The question is at which pressure the lattice parameter a of Ti6Ga16Ni7 (Fm-3m) reaches 11.6251 Å, within 0.0080 Å. I answer it with PBEsol calculations in VASP. My runs are limited to 0, 1.5, 3, 4.5 and 6 GPa.

A first calculation at 0 GPa yields 11.7115 Å. Status: the value is too high. From physics, pressure usually shortens the lattice parameters. I therefore ran 3 GPa next, which returned 11.6304 Å. This is close enough to the target of 11.6251 Å, and the search ends after two runs.